The mean nearest-neighbour distance of Nb2WMoS8 (Cm) as a function of biaxial strain in the (100) plane

This exercise finds the biaxial strain in the (100) plane giving Nb2WMoS8 (Cm) a mean nearest-neighbour distance of 2.411 Å, within 0.001 Å. All runs are PBE+D3(BJ) calculations in VASP 6.6.1. Only the settings -3.6, -2.4, -1.2 and 0 % are available for runs.

We start at 0 % and obtain 2.416 Å.

So far the result is too high. We know that stretching a crystal usually moves its atoms apart. This points to -2.4 % as the next setting, which gives 2.404 Å.

Fitting a straight line to the last two results puts the target near -1.0 %. The run at -1.2 %, the nearest setting, gives 2.410 Å.

The result lies within the tolerance, and the target of 2.411 Å is met after three runs.